At which biaxial strain in the (0001) plane does CoAg (R-3m) reach a magnetocrystalline anisotropy energy of 0.2741 meV/atom, within 0.0020 meV/atom? This is determined by calculations with r2SCAN in the unnamed code. Runs exist for -0.8, 0, +0.8 and +1.6 % only. Other settings are not covered.

The first run, at 0 %, gives 0.2894 meV/atom.

Above target, direction unknown. Next run at +1.6 %: 0.3222 meV/atom.

From the last two points, a straight line predicts the target at about -0.75 %. Running at -0.8 %, the nearest available value, gives 0.2740 meV/atom.

The result matches 0.2741 meV/atom within the tolerance. The search ends after three runs.